## GaInAu2O4 (C2/m): density controlled by strain along [001] under uniaxial stress

We sought the strain along [001] under uniaxial stress at which the density of GaInAu2O4 (C2/m) reaches 9.957 g/cm³ within 0.009 g/cm³, using PBEsol calculations in SIESTA. Calculations are available only at the following settings: -3, -2, -1 and 0 %.

The first run, at 0 %, gives 9.937 g/cm³.

Because stretching a crystal usually lowers its density, a value that is too low indicates on which side the target lies. The next run was therefore made at −1 % and yielded 9.983 g/cm³. The search ends without a setting that meets the tolerance. The target of 9.957 g/cm³ falls between the results obtained at −1 % and 0 %, which are adjacent among the available settings. The nearest value, 9.937 g/cm³, belongs to 0 %. A straight line between the two results would reach the target at about −0.4 %.